# Ba2HfTiO6 (P4mm): the pressure required for a given density

What pressure brings the density of Ba2HfTiO6 (P4mm) to 7.453 g/cm³, within 0.040 g/cm³? This was settled by calculations with r2SCAN, using VASP. The answer has to be looked for among 0, 5, 10 and 20 GPa, since runs are possible at these settings only.

At 20 GPa, the first run gave 7.982 g/cm³. So far the value is too high. The next setting, 5 GPa, was picked on the side indicated by the fact that pressure raises the density, and it gave 7.443 g/cm³. This agrees with the target of 7.453 g/cm³ within the tolerance. In total, two runs were made. By interpolation between the runs, exactly 7.453 g/cm³ would be reached at about 5.28 GPa.